### Reaching a target volume per atom in ZnCdSeS (P3m1) by adjusting the strain along [0001] under uniaxial stress

The question is at which strain along [0001] under uniaxial stress the volume per atom of ZnCdSeS (P3m1) reaches 23.240 Å³, within 0.010 Å³. Calculations with PBEsol in GPAW are used to answer it. Calculations are available only at -2.4, -1.6, -0.8 and 0 %.

At 0 %, the first calculation gives 23.371 Å³.

The value so far is too high. It is known that stretching a crystal usually gives it more volume. The next run therefore uses −0.8 %, which gives 23.306 Å³.

The last two runs define a straight line that meets the target at roughly −1.61 %. The setting −1.6 % lies closest to this. It gives 23.241 Å³.

The target is reached at −1.6 %, where the value is 23.241 Å³. Altogether three runs were made.

The complete sequence of runs is given in the table that follows.

```
strain (%),volume per atom (Å³)
0,23.371
-0.8,23.306
-1.6,23.241
```